Target: an ionisation energy of 5.042 eV for SiGe (Pmma), within 0.020 eV. The setting varied is thickness of a hydrogen-capped film with (100) faces, and each run is carried out with PBE in VASP. Runs are possible at 4, 5.9, 7.9 and 9.9 Å and at no other setting.

The first run, at 5.9 Å, gives 4.760 eV. The result falls short of the target. To establish the direction, a further run is made at 9.9 Å, returning 4.560 eV. The last step went the wrong way, so the next run is at 4 Å, on the other side. It gives 5.048 eV. This lies within the tolerance, so the search ends.